My aim was to find the biaxial strain in the (001) plane for which the minimum direct gap of SiPbO3 (cubic perovskite) comes to 3.444 eV with an accuracy of 0.040 eV. I did this with HSE06 in the unnamed code. The atomic positions and cell shapes come from a relaxation that I had done before with r2SCAN. My calculations are limited to the settings -4.5, -3, -1.5 and 0 %.

At −1.5 %, where I began, the value came out as 4.014 eV. The first result was too high. To see which direction would bring it down, I also calculated at 0 % and got 4.266 eV.

A linear estimate from the last two runs put the target at about −4.9 %. I could not use that value exactly, so I ran −4.5 % instead and obtained 3.426 eV. That is close enough to the target of 3.444 eV, and the search ended after three runs.